### Dependence of the mean nearest-neighbour distance of LaAgO2 (R-3m) on pressure

We sought the pressure at which the mean nearest-neighbour distance of LaAgO2 (R-3m) reaches 2.103 Å, within 0.003 Å, using PBEsol calculations in the unnamed code. Runs can be performed at 0, 2.5, 5 and 10 GPa, and at no other setting.

The starting point was 0 GPa, which gave 2.116 Å. So far the result is too high. It is known that pressure usually brings the atoms closer together. The search therefore moves to 5 GPa. There the value is 2.088 Å. Drawing a straight line through the last two results gives about 2.3 GPa for the target. The closest setting available, 2.5 GPa, gave 2.101 Å. This meets the tolerance. In total, the search required three runs.